At which pressure does the lattice parameter a of FeCoNi2 (F-43m) reach 5.544 Å, within 0.007 Å? Calculations with SevenNet-0 in SevenNet 0.13.0 are used to answer this. Calculations are available at 0, 3, 6 and 9 GPa and at no other settings.

At 0 GPa, the starting point, the result is 5.601 Å. With the current result too high, the next step follows from the fact that pressure usually shortens the lattice parameters. That step is 6 GPa, and its value is 5.522 Å. Fitting a straight line to the last two runs gives an estimate of about 4.3 GPa for the target. With 3 GPa as the nearest available setting, the result is 5.559 Å. The neighbouring settings 3 GPa and 6 GPa bracket the target of 5.544 Å, yet neither result lies within the tolerance. The closer of the two is 3 GPa, with 5.559 Å. A straight line between the two results reaches the target at about 4.2 GPa.

Each of the runs discussed so far appears in the table that follows, arranged in order of execution.

| pressure (GPa) | a (Å) |
|---|---|
| 0 | 5.601 |
| 6 | 5.522 |
| 3 | 5.559 |